The transverse strain of HfSeS (P3m1) as a function of strain along [1-100] under uniaxial stress

For HfSeS (P3m1), the strain along [1-100] under uniaxial stress is sought at which the transverse strain equals -0.303 % within a tolerance of 0.030 %. The transverse strain is calculated with rev-vdW-DF2 using CP2K 2026.2. Calculations are available only at -1.5, -0.75, +0.75 and +1.5 %.

A first calculation at +0.75 % yields -0.146 %. A crystal that is stretched in one direction usually shrinks across it, as is known. As the value so far is too high, the search continues with +1.5 %, which produces -0.290 %. The result meets the target of -0.303 % within the tolerance, so the search stops after two runs.